Screening crystals of space group P-3m1 for a chosen band gap

Out of 9 crystals of space group P-3m1, which has a band gap of 0.663 eV, within 0.030 eV? I computed candidates one after another with PBEsol+D3(BJ) in GPAW. The structures were relaxed with r2SCAN beforehand. For all candidates the mean atomic mass is known already:

```json
[
  {"candidate": "Ca3P2", "mean atomic mass (u)": 36},
  {"candidate": "SrZn2P2", "mean atomic mass (u)": 56},
  {"candidate": "SrCu2As2", "mean atomic mass (u)": 73},
  {"candidate": "SrZn2As2", "mean atomic mass (u)": 74},
  {"candidate": "SrCu2Sb2", "mean atomic mass (u)": 92},
  {"candidate": "Zn3P2", "mean atomic mass (u)": 52},
  {"candidate": "SrZn2Sb2", "mean atomic mass (u)": 92},
  {"candidate": "SrZn2N2", "mean atomic mass (u)": 49},
  {"candidate": "SrCd2Sb2", "mean atomic mass (u)": 111}
]
```

Earlier results for crystals of space group P-3m1 show that a higher mean atomic mass mostly goes with a smaller band gap, which guides the choice here. I started with SrCd2Sb2. Its band gap comes out as 0.000 eV. As the value fell short of the target, SrCu2As2, whose mean atomic mass is lower at 73 u, was calculated next and gave 0.000 eV. Fell short. Next, Ca3P2, whose mean atomic mass is lower at 36 u, gives 1.310 eV. Above the target. A higher mean atomic mass is tried with SrZn2P2 (56 u), which gives 0.747 eV. Short answer: no hit. If the results so far and the search rule hold, the wanted crystal should have its mean atomic mass between 56 u and 73 u, and the untried candidates all lie outside that range. Closest result: SrZn2P2 with 0.747 eV.